The question addressed here is which of 17 crystals of space group R3m reaches a minimum direct gap of 4.65 eV, allowing a deviation of 0.10 eV. Candidates were calculated singly with HSE06@PBE in GPAW 26.7.0. The crystal structures used here had previously been relaxed with PBE+D3(BJ).

Each candidate is listed below together with its known mean atomic mass.

```
candidate  mean atomic mass (u)
LuTlAsCl                 122.43
Mg2PBr                    39.87
RbNaBr2O8                 33.02
LuAgPF                    83.20
RbLiBr2O8                 31.68
Sb2Te2S                  106.16
YBiTe3                   136.14
AgBiTeSe                 130.86
LiYPCl                    40.57
ZrCl2                     54.04
ZnPbTeSe                 119.79
GaBiCS                    80.69
HfSeS                     96.51
HgPbTeSe                 153.59
ZnSnTeSe                  97.67
BiSbS3                    85.38
GaTe                      98.66
```

Earlier results for crystals of space group R3m show that those with a higher mean atomic mass mostly have a smaller minimum direct gap. This tendency guides the choice of the next candidate.

The search begins with AgBiTeSe, which gives 1.32 eV. As the result falls short of the target, the search moves to a lower mean atomic mass. The next candidate, RbLiBr2O8 (31.68 u), yields 4.64 eV. This crystal meets the target within the tolerance and is the one sought.